The task in this exercise is to find the isotropic strain that brings the volume per atom of Ru (hcp) to 15.85 Å³, to within 0.01 Å³, using r2SCAN as implemented in the unnamed code. Calculations are available only at the following settings: -2.65, -0.73, 0, +0.77, +1.72, +5.49 and +5.56 %.

To start, we try -0.73 %, which gives 13.20 Å³.

Physics tells us that a stretched lattice has more volume per atom. With the current value too low, the search moves to 0 %, which gives 13.49 Å³.

From a linear estimate based on the last two results, the target lies near +5.941 %. At +5.56 %, the closest setting, the result is 15.87 Å³.

The linear estimate from the last two runs is about +5.513 %. Taking the nearest setting, +5.49 %, we find 15.84 Å³.

With this result inside the tolerance, the search ends after four runs.